**Finding the pressure at which W3MoS8 (Imm2) reaches a wanted lattice parameter c**

For W3MoS8 (Imm2), we ask which pressure gives a lattice parameter c of 5.413 Å, with a tolerance of 0.004 Å, and answer it with MACE-MPA-0+D3(BJ) runs in MACE. Runs can be performed at 0, 2, 4 and 8 GPa, but not at any intermediate setting.

We start at 2 GPa, which gives 5.438 Å.

The value we have is too high, and pressure usually shortens the lattice parameters. This places the next run at 4 GPa, which returns 5.415 Å. This matches the target of 5.413 Å within the tolerance, so the search ends.